Among 12 crystals that contain silver, we look for a formation energy of -0.7822 eV/atom with a tolerance of 0.0900 eV/atom. The formation energy of each candidate is calculated with LDA in Quantum ESPRESSO, one at a time.

The following table gives the mean nearest-neighbour distance of the candidates, taken from earlier calculations.

| candidate | structure | mean nearest-neighbour distance (Å) |
|---|---|---|
| AgIrRuMo | P3m1 | 2.6494 |
| La2Zr3Ag2O10 | I4/mmm | 2.0779 |
| AlAgS2 | I-42d | 2.3037 |
| ScAgSn | half-Heusler | 2.7455 |
| InCd2AgSe4 | I-42m | 2.5787 |
| Ag2F | CdI2 type | 2.4120 |
| Ag3Sn | P-6m2 | 2.8419 |
| Ag3Au | C2/m | 2.8182 |
| InAgAu3 | P3m1 | 2.6959 |
| AlAgO2 | I-42d | 1.8960 |
| Al2CuAg | Heusler | 2.6367 |
| NiAg5Sn2 | Pmm2 | 2.7604 |

Among crystals that contain silver, a larger mean nearest-neighbour distance mostly goes with a higher formation energy, as earlier results show. We use this to choose among the candidates. First, ScAgSn is calculated. The result is a formation energy of -0.5410 eV/atom. The result is above the target. The next choice is a crystal with a smaller mean nearest-neighbour distance: AgIrRuMo, at 2.6494 Å. It gives 0.1568 eV/atom. The result for AgIrRuMo moved away from the target, against the rule of thumb. So the mean nearest-neighbour distance does not decide everything. The search continues. To lower the result, we choose a smaller mean nearest-neighbour distance. The candidate Ag2F (2.4120 Å) gives -0.7692 eV/atom. The value is within the tolerance. This crystal is therefore the one sought, and the search ends after three runs.